Value of biaxial strain in the (0001) plane giving a required minimum direct gap for NaS (P6_3/mmc)

Runs with PBEsol in Quantum ESPRESSO determine at which biaxial strain in the (0001) plane the minimum direct gap of NaS (P6_3/mmc) comes to 1.30 eV, within 0.01 eV. The settings open to calculation are 0, +1, +2 and +3 %, and no others.

The first run, at 0 %, gives 1.18 eV. Because the first run, at the end of the range, already came out too low, the search moves to the remaining side and continues with +2 %: 1.27 eV. By a straight line through the last two runs, the target lies near +2.7 %. At +3 %, the nearest available setting, the result is 1.30 eV. This is within the tolerance. The search is complete after three runs.